For Sr3HfTiO7 (I4mm), which biaxial strain in the (001) plane brings the minimum direct gap to 2.530 eV? We accept a result within 0.006 eV. Calculations are done with r2SCAN, using VASP 6.6.1. The setting is limited to a fixed set. It can take -2.4, -1.2, 0, +1.2 and +2.4 %, and nothing in between.

We start at 0 %. The result is 2.582 eV.

The result lies above the target. To see which way to move, we run at +2.4 %. The value there is 2.512 eV.

The runs at 0 % and +2.4 % lie on opposite sides of the target. A setting between them, +1.2 %, gives 2.544 eV.

No setting meets the target. +1.2 % and +2.4 % are neighbours, and 2.530 eV lies between their results. Neither result is within the tolerance. The closest is +1.2 %, with 2.544 eV. A straight line between the two results reaches 2.530 eV at about +1.7 %.